## Which of the crystals of space group Im-3m has the wanted maximum zone-centre phonon frequency without LO shift?

Among 12 crystals of space group Im-3m, one with a maximum zone-centre phonon frequency without LO shift of 140.94 cm⁻¹, within 10.00 cm⁻¹, is wanted. The calculations are done with MACE-MPA-0 in MACE, candidate by candidate. The mean nearest-neighbour distance of each candidate is known from earlier calculations and is listed below.

| candidate | mean nearest-neighbour distance (Å) |
|---|---|
| V7Rh | 2.5953 |
| NbMo7 | 2.7503 |
| TaAu7 | 2.8704 |
| V7Cu | 2.5703 |
| Al5Co3 | 2.5252 |
| V7Ru | 2.5979 |
| Ti4Co7Si6 | 2.3885 |
| Ti3AlNi4 | 2.5833 |
| Ti3AlCo4 | 2.5473 |
| Al7Pd3 | 2.5698 |
| Mn3AlIr4 | 2.6317 |
| Ta7W | 2.8553 |

The choice of candidate is guided by earlier results for crystals of space group Im-3m, in which a larger mean nearest-neighbour distance mostly came with a lower maximum zone-centre phonon frequency without LO shift. We begin with Al7Pd3. Its maximum zone-centre phonon frequency without LO shift comes out as 347.28 cm⁻¹. Too high. The next choice is Ta7W, with a larger mean nearest-neighbour distance of 2.8553 Å, and it yields 157.50 cm⁻¹. That is too high. Moving to a larger mean nearest-neighbour distance, we take TaAu7, whose mean nearest-neighbour distance is 2.8704 Å. Its result is 140.26 cm⁻¹. The search ends with TaAu7, whose value of 140.26 cm⁻¹ meets the target.